The aim is to find which of 16 crystals with the rutile structure has a density of 4.13 g/cm³, to within 0.30 g/cm³. The density is calculated with PBE in VASP 6.6.1, one candidate at a time. The table below gives the known mean atomic mass of each candidate.

```
candidate	mean atomic mass (u)
PtSe2	117.67
PtS2	86.40
MgF2	20.77
ZnTl2	158.05
SnPb2	177.70
Mo2Sn	103.54
Be2Te	48.54
WF2	73.95
BiCl2	93.29
NaBe2	13.67
Ni2C	43.13
SiC2	17.37
SnSe2	92.22
CsH2	44.98
YAs2	79.58
SnC2	47.58
```

Among crystals with the rutile structure, a higher mean atomic mass has mostly gone with a higher density in earlier results, and the choice of candidates is guided by this.

First, MgF2 is calculated, giving a density of 3.06 g/cm³. This is too low, so the next candidate has a higher mean atomic mass: CsH2, with 44.98 u. It gives 2.40 g/cm³. With CsH2 the result moves the wrong way, so the mean atomic mass is only a rough guide. The search continues from here. Since the result falls short of the target, YAs2 is chosen next for its higher mean atomic mass of 79.58 u. Its value is 4.21 g/cm³. The search therefore ends here, after three runs, with this crystal as the answer.